Calculations with TASK in VASP 6.6.1, carried out for one candidate at a time, are used to find which of 11 crystals that contain calcium has a band gap of 2.302 eV within 0.100 eV. The crystal structures were relaxed beforehand with HSE06. For each candidate, the mean atomic mass is available in advance:

```
candidate            mean atomic mass (u)
Ca6SeS5 (P-62m)                        40
CaMg2Se3 (P-3m1)                       54
CaNbNO2 (P4mm)                         36
BaCaTi2O6 (Pmm2)                       37
BaCa2PbBiSbS (I4mm)                   112
CaMg2S3 (P-3m1)                        31
CaInAgSe3 (Cm)                         83
CaAl4As4Se (R3m)                       53
CaAg2S2 (P-3m1)                        64
CaF2 (fluorite)                        26
Ba2Ca2BiSbS (I4mm)                    103
```

Earlier calculations on crystals that contain calcium indicate that mean atomic mass and band gap mostly move in opposite directions: a higher mean atomic mass usually accompanies a smaller band gap. The candidates are chosen accordingly.

The search begins with Ba2Ca2BiSbS, whose band gap comes out as 1.659 eV. Since the result is too low, CaInAgSe3 is chosen next for its lower mean atomic mass (83 u). Its calculation yields 1.462 eV. For CaInAgSe3, the value departs from the target rather than approaching it. The mean atomic mass thus accounts for only part of the variation, and further candidates are needed. Since the result is too low, CaAg2S2 is chosen next for its lower mean atomic mass (64 u). Its calculation yields 1.978 eV. By a linear estimate, the target corresponds to a mean atomic mass of about 52 u. CaAl4As4Se, whose mean atomic mass of 53 u is nearest among the remaining candidates, yields 2.354 eV. This crystal is therefore the one sought, and the search ends.